## Setting the minimum optical phonon frequency of Ti3Ga (P6_3/mmc) by strain along [11-20] under uniaxial stress

This section determines the strain along [11-20] under uniaxial stress at which Ti3Ga (P6_3/mmc) has a minimum optical phonon frequency of 133.26 cm⁻¹, within 0.70 cm⁻¹, using PET-MAD-S 1.6+D3(BJ) in UPET 0.3.1. Runs are restricted to -1.5, -0.75, 0, +0.75 and +1.5 %, and no intermediate settings can be computed.

The first run, at 0 %, gives 139.27 cm⁻¹. One run leaves the direction open, and the value is too high. The second run, at +0.75 %, gives 135.88 cm⁻¹. The last two runs, joined by a straight line, point to about +1.33 %. Taking the nearest setting, +1.5 %, gives 133.69 cm⁻¹. That is close enough to 133.26 cm⁻¹, so the search stops after three runs.